### Search among crystals of space group P-3m1 for a given basal-plane product of resistivity and mean free path

The question is which of 10 crystals of space group P-3m1 has a basal-plane product of resistivity and mean free path of 6.8 ×10⁻¹⁶ Ω m², within 0.3 ×10⁻¹⁶ Ω m². The basal-plane product of resistivity and mean free path is calculated with PBE in VASP 6.6.1, one candidate after the other. Earlier calculations provide the volume per atom for all candidates, as listed here.

| candidate | volume per atom (Å³) |
|---|---|
| Nb2VCN2 | 10.3 |
| Al3Ni2Rh | 12.7 |
| HfTa2C3 | 11.6 |
| TiNb2CN2 | 10.6 |
| Al3CoRu2 | 13.0 |
| Al3Rh2Ru | 13.5 |
| Zr2HfC3 | 12.9 |
| Ni3Ag2Au | 14.3 |
| Ru2Ge3 | 16.1 |
| MgCd2Ag3 | 19.1 |

In earlier results for crystals of space group P-3m1, the volume per atom and the basal-plane product of resistivity and mean free path mostly rise together. A larger volume per atom points to a larger basal-plane product of resistivity and mean free path. This guides the search.

The first candidate is Zr2HfC3. Its basal-plane product of resistivity and mean free path comes out as 31.0 ×10⁻¹⁶ Ω m².

The result is above the target. Next is Nb2VCN2, whose volume per atom is smaller, at 10.3 Å³. It gives 6.7 ×10⁻¹⁶ Ω m².

The search is complete. This is the crystal it was looking for.